The task is to find the pressure at which the volume per atom of MnNi6Pt (P4/mmm) reaches 10.8 Å³, to within 0.1 Å³. Calculations with PBE in VASP are used to answer it. Calculations can only be run at the following settings: 0, 5, 10 and 20 GPa.

Starting at 0 GPa, the value obtained is 11.8 Å³. The result stands too high, and pressure lowers the volume per atom. On that basis 10 GPa is chosen next and gives 11.2 Å³. A straight line through the last two runs reaches the target at about 16.7 GPa. The nearest available setting is 20 GPa, which gives 10.8 Å³. The result is within tolerance of the target of 10.8 Å³, and the search closes here.

A complete record of the runs, in order of execution, is given in the table below.

```
pressure (GPa),volume per atom (Å³)
0,11.8
10,11.2
20,10.8
```